**Finding the share of Zn replaced by Mg that gives Zn4SeS3 (Pmm2) a wanted band gap**

The task: find the share of Zn replaced by Mg at which Zn4SeS3 (Pmm2) has a band gap of 3.3 eV, to within 0.1 eV. Each run is an r2SCAN calculation in VASP. Keep in mind that runs can be done at 0, 25, 50 and 75 % and nowhere in between.

The search begins at 50 %, which gives 2.8 eV.

That is too low, and one run does not show which way to go, so we try 75 %. It gives 3.3 eV.

The result is within the tolerance, so no more runs are needed. The search took two runs.